# Biaxial strain in the (0001) plane as a control on the in-plane stress of EuGeN2 (P3m1)

Our target is an in-plane stress of −0.960 GPa for EuGeN2 (P3m1), within 0.200 GPa. We vary the biaxial strain in the (0001) plane and calculate each setting with PBEsol in VASP. Here the calculation accepts only a few settings, namely -2, -1, +1 and +2 %.

We begin at +2 %, which gives 1.567 GPa. The last value is too high, and more stretching needs more tensile stress. So we step to +1 %, where the calculation returns 0.854 GPa. The last two runs, joined by a straight line, put the target at about −1.5 %. We take −2 % as the nearest setting and find −1.900 GPa. If we draw a straight line through the last two results, it hits the target near −1.0 %. At −1 %, the nearest setting, we obtain −0.920 GPa. That value lies close enough to the target, −0.960 GPa, and we stop after four runs.